## Finding the biaxial strain in the (0001) plane at which FeRuBi2O6 (R3) reaches a target density

At which biaxial strain in the (0001) plane does the density of FeRuBi2O6 (R3) reach 8.63 g/cm³, within 0.01 g/cm³? This question is answered by calculations with PBE in the unnamed plane-wave code. Runs are available at -2.4, -1.2, 0, +1.2 and +2.4 % and at no other settings.

Starting at -1.2 %, the value comes out as 8.73 g/cm³.

Because the current value is too high and stretching a crystal usually lowers its density, the setting is moved accordingly. The run at +1.2 % gives 8.63 g/cm³.

This result lies within the tolerance of the target, and the search ends here.